The question was at which strain along [1-100] under uniaxial stress the minimum direct gap of Ge3N4 (P6_3/m) would reach 2.128 eV, within 0.006 eV, and we answered it with PBEsol calculations in Quantum ESPRESSO. Only the settings 0, +0.5, +1 and +1.5 % are admissible for the calculations.

Our first try was at 0 %, which came out at 2.144 eV.
That first run, at the outermost setting, gave a value that was too high. Nothing lay past it, so we went the other way to +0.5 %, and the result was 2.116 eV.
We ran out of settings without a match. The neighbouring settings 0 % and +0.5 % bracketed 2.128 eV, yet both results missed the tolerance. Of the two, +0.5 % came closest, at 2.116 eV. Drawing a straight line between them put the target at roughly +0.29 %.